Which of 13 crystals of four elements has a bulk modulus of 47.61 GPa, within 6.00 GPa? The bulk modulus is calculated for one candidate at a time, with MACE-MPA-0+D3(BJ) in MACE.

The table lists the candidates with their mean nearest-neighbour distance. The values come from earlier calculations.

| candidate | structure | mean nearest-neighbour distance (Å) |
|---|---|---|
| Hg4TeSO8 | P2 | 1.821 |
| YInCO | P6_3mc | 2.238 |
| Al4GaIn5P10 | Pm | 2.415 |
| Sc4ZnCdO8 | F-43m | 2.082 |
| BiSb3Te3Se3 | R3m | 2.951 |
| Zr3Hf3Si2O16 | C2 | 1.891 |
| Y2Sc2AlN5 | C2/m | 2.216 |
| HfPtSe3S | Pm | 2.502 |
| Sc2GaInO6 | R-3 | 2.045 |
| SbAsTe2Se | R3m | 2.884 |
| TaAg3Sb2O9 | P-3m1 | 2.141 |
| MgZnCd2S4 | P3m1 | 2.436 |
| Ba3HfTi2O9 | P-3m1 | 2.173 |

In crystals of four elements, the mean nearest-neighbour distance and the bulk modulus mostly move in opposite directions, as earlier results show. Those with a larger mean nearest-neighbour distance thus tend to have a lower bulk modulus. This guided the search.

1. The search starts with TaAg3Sb2O9. The result is 168.92 GPa.
2. This is too high. A crystal with a larger mean nearest-neighbour distance is next. This is SbAsTe2Se, with a mean nearest-neighbour distance of 2.884 Å. It gives 25.42 GPa.
3. This is too low. A crystal with a smaller mean nearest-neighbour distance is next. This is HfPtSe3S, with a mean nearest-neighbour distance of 2.502 Å. It gives 45.98 GPa.

The crystal meets the condition. The search took three runs.